Screening crystals that contain boron by density

We search 12 crystals that contain boron for one with a density of 4.18 g/cm³, within 0.20 g/cm³. Each candidate is calculated in turn with PBE in VASP.

The mean atomic mass is already known for every candidate and is listed below.

| candidate | structure | mean atomic mass (u) |
|---|---|---|
| YB7 | Pm-3m | 20.6 |
| BP2 | P2/m | 24.3 |
| PdB3 | Cu3Au type | 34.7 |
| Al2BC3 | P4/mmm | 16.8 |
| B2Br | P6_222 | 33.8 |
| LaB6 | Im-3m | 29.1 |
| TiB4 | Cmmm | 18.2 |
| Mg3B | P2_1 | 20.9 |
| Ga2TlBSb4 | Cm | 105.2 |
| Ru4B | C2/m | 83.0 |
| BAs3 | P4/mmm | 58.9 |
| Al4B3Sb | F-43m | 32.8 |

Earlier results for crystals that contain boron show that those with a higher mean atomic mass mostly have a higher density. This guides the choice of candidates.

1. The search begins with YB7. Its calculated density is 2.76 g/cm³.
2. Since the value is too low, we move to PdB3, which has a higher mean atomic mass (34.7 u). The result is 6.52 g/cm³.
3. A straight line through the last two results puts the target at a mean atomic mass of about 25.9 u. Of the crystals left, BP2 comes nearest, at 24.3 u, and gives 2.87 g/cm³.
4. From the last two results, a linear estimate suggests a mean atomic mass of about 28.0 u. We take LaB6, the nearest remaining crystal at 29.1 u, and get 5.04 g/cm³.

We did not find the crystal we were looking for. The results and the guiding rule narrow the mean atomic mass down to the range from 24.3 u to 29.1 u, yet no untried candidate on our list sits inside it. Of everything computed, LaB6's value of 5.04 g/cm³ came closest.